This search covers 9 crystals that contain sulfur, and the aim is a mean nearest-neighbour distance of 2.48 Å within 0.02 Å. Candidates are calculated one by one with PBE in CP2K 2026.2. The following table gives the mean atomic mass of each candidate, which is already known.

| candidate | structure | mean atomic mass (u) |
|---|---|---|
| FeSeS | P2_12_12 | 55.63 |
| ZrSeSN2 | I-4m2 | 46.05 |
| RhS2 | Pa-3 | 55.68 |
| ScCd2CuS4 | I-42m | 57.70 |
| HgPbSeS | Pmm2 | 129.71 |
| ZnGa2S4 | P-42m | 47.58 |
| FeS | NiAs type | 43.95 |
| In2TeS | Ima2 | 97.32 |
| CsAlTeS | Pmm2 | 79.89 |

Earlier results for crystals that contain sulfur show that those with a higher mean atomic mass mostly have a larger mean nearest-neighbour distance, and this guides the choice.

The first candidate is FeS, with a mean nearest-neighbour distance of 2.31 Å.

This is too low, so a crystal with a higher mean atomic mass is next: ScCd2CuS4, with 57.70 u. It gives 2.42 Å.

Since the result is below the target, the next candidate has a higher mean atomic mass. The choice is CsAlTeS (79.89 u), which gives 2.68 Å.

After three runs, the screen ends without a match. Going by the results so far and the rule that guided the search, the wanted crystal should have a mean atomic mass between 57.70 u and 79.89 u, yet none of the untried candidates falls in that range. The closest result was that of ScCd2CuS4, with 2.42 Å.